We ask which of 13 crystals of two elements has a maximum zone-centre phonon frequency without LO shift of 206 cm⁻¹, within 30 cm⁻¹, and calculate the maximum zone-centre phonon frequency without LO shift one candidate at a time with PBEsol in the unnamed code. The known mean atomic mass of all candidates appears in the table below.

```
candidate    structure  mean atomic mass (u)
V2O5              Pmmn                  26.0
MgO          rock salt                  20.2
WN2              P-6m2                  70.6
InBi              Pmmn                 161.9
CoW            WC type                 121.4
Al3Fe4          I4/mmm                  43.5
Nb2N3            P-3m1                  45.6
ZrMo2      cubic Laves                  94.4
NiO           P4_2/mmc                  37.3
NbRh3       Cu3Au type                 100.4
W4Mo              R-3m                 166.3
TiGa2           P6/mmm                  62.4
Al5Ag             P2/m                  40.5
```

Earlier results for crystals of two elements show that those with a higher mean atomic mass mostly have a lower maximum zone-centre phonon frequency without LO shift. This guides the choice of candidates.

InBi comes first and gives 117 cm⁻¹. Too low. The next candidate, CoW, has a lower mean atomic mass (121.4 u) and yields 222 cm⁻¹. That matches the target of 206 cm⁻¹, and the search stops after two runs.